This search looks among 8 films that contain oxygen for one with an electron affinity of 4.3 eV, within 0.1 eV. Candidates are calculated one by one with r2SCAN in VASP. Relaxation of the structures was done earlier, with PBE.

The band gap of every candidate is known from earlier calculations. We list them below.

| candidate | crystal structure | film | band gap (eV) |
|---|---|---|---|
| Ta2O5(110) | Cmmm | 14.9 Å | 2.71 |
| AlGa2InO6(100) | – | 12 Å, In at the surface | 2.82 |
| MgHf2O5(010) | Cmcm | 10.4 Å | 4.11 |
| CsClO3(100) | Pmn2_1 | 13.1 Å | 5.78 |
| CaO(110) | rock salt | 10.2 Å | 2.70 |
| GeO2(10-11) | P3_221 | 10.5 Å | 1.40 |
| Li3Al2GaO6(10-10) | P31m | 13.9 Å | 2.34 |
| MgZn2HgO4(11-20) | P3m1 | 5.0 Å | 1.52 |

Earlier results for films that contain oxygen show a trend. Those with a larger band gap mostly have a smaller electron affinity. We use this to guide the choice.

The first candidate is Ta2O5(110). Its electron affinity comes out at 4.1 eV. The result is below the target. The next choice is Li3Al2GaO6(10-10), with a smaller band gap of 2.34 eV. It gives 3.8 eV. For Li3Al2GaO6(10-10), the value moved away from the target. The rule of thumb fails here, and the band gap alone does not decide the result. The search continues. Since the value is too low, we move to a smaller band gap. The candidate is MgZn2HgO4(11-20) (1.52 eV), which gives 4.3 eV. This crystal meets the target. The search took three runs.